Using VASP with SCAN, the ionisation energy is calculated for candidates from 17 films that contain magnesium, one at a time, until one reaches 3.449 eV within 0.200 eV. The crystal structures were relaxed beforehand with PBEsol, a different method from the one used for the values here. The candidates and their band gap, as obtained in earlier calculations, are tabulated below.

| candidate | crystal structure | film | band gap (eV) |
|---|---|---|---|
| Mg2Si(110) | antifluorite | 8.9 Å | 0.78 |
| Mg3H2I2Cl2(100) | – | 7 Å, I at the surface | 2.87 |
| Mg3H2Cl4(100) | – | 7 Å, Cl at the surface | 5.05 |
| MgGeN2(11-20) | P3m1 | 8.0 Å | 1.03 |
| MgPbO3(11-20) | R3c | 10.8 Å | 1.10 |
| CaMg2Bi2(0001) | P-3m1 | 22.8 Å | 0.81 |
| Mg2OsH6(111) | Fm-3m | 3.8 Å | 4.23 |
| Mg2ZnO3(10-10) | P-3m1 | 10.4 Å | 0.32 |
| Mg2Ge(111) | antifluorite | 14.7 Å | 0.66 |
| MgTa2O6(001) | P4_2/mnm | 18.4 Å | 3.05 |
| Mg2AsCl(11-20) | R3m | 6.5 Å | 0.97 |
| MgCdS2(11-20) | P3m1 | 8.2 Å | 3.00 |
| Mg2AsI(11-20) | P3m1 | 4.1 Å | 1.76 |
| MgO(001) | rock salt | 8.4 Å | 4.17 |
| MgZn2Te3(11-20) | P3m1 | 8.7 Å | 2.42 |
| Mg4ZnO5(100) | C2/m | 4.3 Å | 0.76 |
| Li3Mg4AgN4(101) | – | 12 Å, Ag at the surface | 0.28 |

Earlier results for films that contain magnesium show that those with a larger band gap mostly have a higher ionisation energy, and this guides the choice of candidates.

Starting with Mg2OsH6(111) gives an ionisation energy of 5.432 eV. This is too high, so a crystal with a smaller band gap comes next: MgZn2Te3(11-20), whose band gap is 2.42 eV. It gives 5.623 eV. MgZn2Te3(11-20) does not follow the expected trend: its result is further from the target. The band gap alone is therefore not a reliable guide, and the search carries on. With the value above the target, a candidate with a smaller band gap is needed, and Li3Mg4AgN4(101) (0.28 eV) gives 3.176 eV. Drawing a straight line through the two latest results gives a band gap of about 0.52 eV. Mg2Ge(111), with 0.66 eV, is the nearest of those remaining and gives 3.325 eV. This is the crystal that was sought, and the search ends here.